Among 9 germanium-doped crystals that contain nitrogen, one with a substitution energy of 1.27 eV within 0.10 eV is sought. Candidates are calculated one after the other with PET-MAD-S 1.6 using UPET. The following table lists the change in volume per atom of the candidates, taken from earlier calculations.

| candidate | crystal structure | defect | change in volume (%) |
|---|---|---|---|
| GaInN2 | Cm | Ge-doped, cell of 36 atoms | -0.160 |
| In4SbP2N | P-4m2 | Ge-doped, cell of 32 atoms | 0.730 |
| AlN | P6_3/mmc | Ge-doped, cell of 32 atoms | 1.048 |
| Sc3AlN4 | Cmmm | Ge-doped, cell of 32 atoms | 5.476 |
| TaMoCN | R3m | Ge-doped, cell of 28 atoms | 4.660 |
| Ti2CN | P4/mmm | Ge-doped, cell of 32 atoms | 3.772 |
| Al4PN3 | P3m1 | Ge-doped, cell of 32 atoms | 0.000 |
| Ga3AsPN | P3m1 | Ge-doped, cell of 24 atoms | 1.034 |
| YAl4GaN6 | Cm | Ge-doped, cell of 24 atoms | 0.542 |

Earlier results for germanium-doped crystals that contain nitrogen show that those with a larger change in volume per atom mostly also have a higher substitution energy. This tendency guides the choice of candidates here.

The first candidate is Ge-doped Sc3AlN4, with a substitution energy of 8.29 eV.

Since the result exceeds the target, the next candidate is chosen with a smaller change in volume per atom. This is Ge-doped GaInN2, with a change in volume per atom of -0.160 %, and its calculation yields 0.54 eV.

Drawing a straight line through the two most recent results, the target corresponds to a change in volume per atom of roughly 0.371 %. Among the candidates left, Ge-doped YAl4GaN6, with 0.542 %, lies closest, and its calculation gives 2.86 eV.

Linear estimation from the two latest results indicates a change in volume per atom of about 0.061 %. Of those remaining, Ge-doped Al4PN3 (0.000 %) is the nearest, and it gives 1.37 eV.

The result matches the target of 1.27 eV within the tolerance, so this crystal is identified as the one sought.